The question is which strain along [0001] under uniaxial stress gives Zn2TeS (R3m) a mean nearest-neighbour distance of 2.4162 Å, to within 0.0006 Å. I answered it with PBEsol calculations in SIESTA 5.4.2. Runs are only available at 0, +0.75, +1.5 and +2.25 %.

I started at +0.75 % and got 2.4190 Å.

Stretching a crystal usually moves its atoms apart. With the current value too high, that points to 0 %, and the run there gives 2.4159 Å.

This is within the tolerance, and the search is done.